The aim was to find the biaxial strain in the (110) plane at which the volume per atom of OsO2 (rutile) reached 10.397 Å³, within 0.030 Å³. This was determined by calculations with PBEsol in VASP. The runs were restricted to the following settings: -4.5, -3, -1.5 and 0 %.

The search began at 0 %, where the calculation gave 10.638 Å³. It was known that stretching a crystal usually gives it more volume. As the value was too high, -3 % was chosen next, and it gave 10.178 Å³. The straight line through the two most recent results crossed the target near -1.6 %. At -1.5 %, the nearest available setting, the result was 10.404 Å³. This met the tolerance, and the search stopped after three runs.

Each of the runs described above appears in the table below, in the order in which it was made.

```
strain (%)  volume per atom (Å³)
0                         10.638
-3                        10.178
-1.5                      10.404
```